### Crystals that contain gallium and their band gaps: finding the one we needed

Among 13 crystals that contain gallium, we looked for a crystal whose band gap came to 1.855 eV, to within 0.100 eV, running r2SCAN+rVV10 in VASP for one candidate at a time. We did not relax the structures in these runs. That had been done beforehand with PBEsol.

What we knew going in was the mean atomic mass of each candidate, shown below.

\begin{tabular}{lr}
\hline
candidate & mean atomic mass (u) \\
\hline
Sc2Al3GaN6 (Cm) & 27 \\
GaAl3As4 (P-3m1) & 56 \\
Zn3GaInO6 (R3m) & 43 \\
KNaGa2O4 (P1) & 33 \\
GaInCu2O4 (P2/m) & 47 \\
AlGaB2N4 (P3m1) & 22 \\
GaIn4Sb3As2 (Cm) & 104 \\
GaIn3SbAs3 (Pm) & 95 \\
GaAgSeS (Cc) & 72 \\
ScGaN2 (P4/mmm) & 36 \\
GaAgTeSe (Cm) & 96 \\
AlGa5Sb6 (P3m1) & 92 \\
Al4GaInN6 (P3m1) & 31 \\
\hline
\end{tabular}

We relied on a trend from earlier results for crystals that contain gallium: a higher mean atomic mass mostly came with a smaller band gap.

Our first calculation was for AlGa5Sb6 and gave a band gap of 0.446 eV.

To bring the value up, the next pick had a lower mean atomic mass. It was GaAl3As4, whose mean atomic mass was 56 u, and the result was 0.000 eV.

This time the rule of thumb failed. GaAl3As4 took us further from the target, so the mean atomic mass was not all that counted. We kept going. Since the result was below the target, we moved to a lower mean atomic mass and took AlGaB2N4 (22 u), which gave 3.331 eV.

Going by a straight line through the two latest results, we wanted a mean atomic mass near 37 u. That pointed to ScGaN2, with 36 u, which gave 0.000 eV.

A straight line through the last two results put the target at a mean atomic mass of about 28 u. Of the crystals left, Sc2Al3GaN6 came nearest, with 27 u, and it gave 3.644 eV.

We drew a straight line through the last two points, which hit the target at a mean atomic mass of about 31 u. The closest remaining candidate was Al4GaInN6 (31 u), and it came out at 1.827 eV.

So this was the crystal we had been looking for.